This search determines which of 12 crystals of space group Amm2 reaches a formation energy of -3.39 eV/atom within 0.10 eV/atom. The formation energy is obtained with r2SCAN in VASP 6.6.1, for one candidate per run.

Values of mean nearest-neighbour distance for all candidates are available from earlier calculations and are given in the table.

| candidate | mean nearest-neighbour distance (Å) |
|---|---|
| Ga4As3P | 2.41 |
| AlAgS2 | 2.30 |
| ThLa2Cd3Ir3 | 2.90 |
| CsRbCu2S4 | 2.51 |
| Mg6CuSb | 2.84 |
| Hf3TiO8 | 1.99 |
| Ta3VO10 | 1.82 |
| KYTi2O6 | 2.02 |
| KScZr2O6 | 2.10 |
| GaIn3Sb3N | 2.42 |
| MgZn2CdO4 | 1.99 |
| Ti3Cu5IrW | 2.58 |

For crystals of space group Amm2, earlier results indicate that mean nearest-neighbour distance and formation energy mostly rise together: a larger mean nearest-neighbour distance goes with a higher formation energy. This relation is used to select candidates.

Starting with Hf3TiO8, the calculation yields a formation energy of -3.70 eV/atom.

Since the value falls short of the target, the search moves to a larger mean nearest-neighbour distance. KScZr2O6, at 2.10 Å, gives -3.35 eV/atom.

KScZr2O6 meets the target with -3.35 eV/atom. The search required two runs.